Which of 11 crystals of three elements has a maximum zone-centre phonon frequency without LO shift of 2027.8 cm⁻¹ within 20.0 cm⁻¹? To answer this, candidates were calculated one after another using PBE as implemented in VASP. The mean nearest-neighbour distance of each candidate, as known from earlier calculations, is listed in the table below.

| candidate | structure | mean nearest-neighbour distance (Å) |
|---|---|---|
| TiAl2Co | Heusler | 2.62 |
| LiGaF4 | R-3m | 2.02 |
| HfMo3N4 | P2/m | 2.19 |
| Li2MgIn | Heusler | 2.91 |
| TaAlN2 | P-3m1 | 2.10 |
| SrCN2 | R-3m | 1.59 |
| HfPtSn | half-Heusler | 2.76 |
| ZnSnO3 | R32 | 2.06 |
| Ti2SiGe | Pmmm | 2.63 |
| Mg2AlTl | F-43m | 3.11 |
| Mg3ZnO4 | Pmmm | 2.12 |

The choice of the next candidate draws on earlier results for crystals of three elements, in which a larger mean nearest-neighbour distance was mostly accompanied by a lower maximum zone-centre phonon frequency without LO shift. The first calculation, for LiGaF4, yields a maximum zone-centre phonon frequency without LO shift of 536.5 cm⁻¹. The result is under the target, so we moved to SrCN2, a crystal with a smaller mean nearest-neighbour distance (1.59 Å). Its value is 2021.7 cm⁻¹. This is the crystal sought, identified after two runs.